I look for the pressure that gives HfTiS4 (P2/m) a lattice parameter a of 5.486 Å, within 0.010 Å. Method: SevenNet-0+D3(BJ), run in SevenNet. My choice is limited to 0, 1, 2 and 4 GPa.

Starting point 0 GPa. Result: 5.572 Å.

Current result: too high. Because pressure usually shortens the lattice parameters, the next setting is 1 GPa. It gives 5.493 Å.

That meets the target of 5.486 Å, and I end the search.